A target density of 6.892 g/cm³ for Sn2Sb (P2), within 0.020 g/cm³, is approached by varying the share of Sn replaced by Ge, with each run computed using PBEsol in the unnamed plane-wave code. Runs could be performed at 0, 12.5, 62.5, 87.5 and 100 % only.

A value of 7.021 g/cm³ results from the initial calculation at 62.5 %. Since the value is too high and its dependence on the setting is not yet known, a run at 0 % is added, giving 7.273 g/cm³. Linear estimation based on the last two runs gives a setting of about 94 %. The run at 100 %, the closest available, results in 6.846 g/cm³. From a straight line through the two most recent results, the target is expected at about 89 %. At 87.5 %, the nearest available setting, 6.902 g/cm³ is obtained. The tolerance is therefore satisfied, and the search was completed after four runs.